For NaRhO2 (R-3m), the biaxial strain in the (0001) plane that brings the refractive index to 2.71 within 0.01 was sought through calculations with PBEsol in VASP 6.6.1. No settings other than -3, -1.5, 0, +1.5 and +3 % can be used in the calculations.

The first run, at 0 %, gave 2.60. As the value was too low and the direction of change was not yet known, a second run was made at +3 %. It gave 2.71. The value agrees with the target of 2.71 within the tolerance, and the search was therefore stopped after two runs.